We searched 13 crystals that contain zirconium for one with a volume per atom of 11.5 Å³ (within 0.2 Å³). Candidates were calculated one after another with r2SCAN in the unnamed plane-wave code.

Each candidate's mean atomic mass was available before the search:

<table>
<tr><th>candidate</th><th>mean atomic mass (u)</th></tr>
<tr><td>ZrTiO4 (Pc)</td><td>33.85</td></tr>
<tr><td>ZrHfTi2O8 (Pmmm)</td><td>41.12</td></tr>
<tr><td>ZrTiSi2O8 (I-4)</td><td>26.94</td></tr>
<tr><td>Zr2CN (C2/m)</td><td>52.12</td></tr>
<tr><td>Zr3MoN4 (P-6m2)</td><td>53.21</td></tr>
<tr><td>Zr3HfO8 (I-42m)</td><td>48.35</td></tr>
<tr><td>ZrTiNbN3 (Imm2)</td><td>45.67</td></tr>
<tr><td>SrZr2SnO6 (P4/mmm)</td><td>48.48</td></tr>
<tr><td>ZrPtGe2 (P4/nmm)</td><td>107.89</td></tr>
<tr><td>Ba3ZrTi2O9 (Cmm2)</td><td>49.53</td></tr>
<tr><td>Zr3TiSi4Ge4 (C222)</td><td>60.37</td></tr>
<tr><td>ZrSn3O8 (Cm)</td><td>47.95</td></tr>
<tr><td>ZrGeO4 (P2_1/c)</td><td>37.98</td></tr>
</table>

For crystals that contain zirconium, earlier results indicated that the volume per atom is mostly larger where the mean atomic mass is higher. The choice was guided by this. We started with ZrPtGe2, which gave 17.4 Å³. Since the result was too high, we chose Zr3TiSi4Ge4, with a lower mean atomic mass (60.37 u). Its result was 16.8 Å³. Too high. The next candidate, ZrTiO4, had a lower mean atomic mass of 33.85 u and came out at 11.0 Å³. Joining the last two results by a straight line gave a mean atomic mass of about 36.14 u. We took ZrGeO4, the nearest remaining candidate at 37.98 u, and got 11.0 Å³. The value was below the target. We moved to a higher mean atomic mass and took ZrHfTi2O8 (41.12 u), which gave 11.6 Å³. This crystal met 11.5 Å³, which ended the search after five runs.